# Tuning the density of Ba2LaNbO6 (C2/m) by biaxial strain in the (001) plane

At which biaxial strain in the (001) plane does the density of Ba2LaNbO6 (C2/m) come to 6.395 g/cm³, within 0.010 g/cm³? Calculations with PBEsol in VASP answer this. Runs are available only at the following settings: -2, -1, 0, +1 and +2 %.

At −1 %, the starting point, the result is 6.339 g/cm³. The value so far is too low. Since stretching a crystal usually lowers its density, the next setting to try is −2 %, and it gives 6.402 g/cm³.

That is within the tolerance of the target, so the search ends after two runs in total. An interpolation between the runs puts the point of exactly 6.395 g/cm³ at about −1.89 %.